### Screening films with (100) faces for a target ionisation energy

One candidate at a time, HSE06@PBE runs in GPAW 26.7.0 look for a crystal among 12 films with (100) faces with an ionisation energy of 6.41 eV, within 0.20 eV. Structures come from an earlier relaxation with LDA.

The table lists the band gap of each candidate, as known from earlier calculations.

```
candidate          crystal structure                     film  band gap (eV)
Al3As2P(100)                   I-4m2                    7.9 Å            1.9
Al2InSb2As(100)                I-4m2                    8.6 Å            1.2
RbGaClF3(100)                      –   7 Å, Cl at the surface            6.8
In3AsP2(100)                    Imm2                    6.3 Å            1.1
SnSiO4(100)                  P-42_1m                    8.9 Å            3.8
GeO2(100)                     rutile                   11.0 Å            4.0
HfSnO4(100)                     Cmmm                   13.4 Å            3.3
Cd2SeS(100)                   Pmn2_1                    6.2 Å            2.8
B3SbAs2(100)                    Imm2                    6.9 Å            1.2
YBiTeO2(100)                    I4mm                    7.8 Å            2.0
Zn3Hg3Cl2F10(100)                  –  10 Å, Cl at the surface            2.0
Ga3AsP2(100)                   I-4m2                    3.9 Å            2.5
```

Since a larger band gap has mostly meant a higher ionisation energy for films with (100) faces in earlier results, the next candidate is picked by its band gap. The search starts with In3AsP2(100), which gives 5.45 eV. The result is too low. Next comes Al3As2P(100), whose band gap is larger (1.9 eV). It gives 5.89 eV. Linear estimate: a band gap of about 2.8 eV. Nearest remaining candidate Cd2SeS(100) (2.8 eV), result 6.50 eV. The result meets the target of 6.41 eV, which ends the search with this crystal.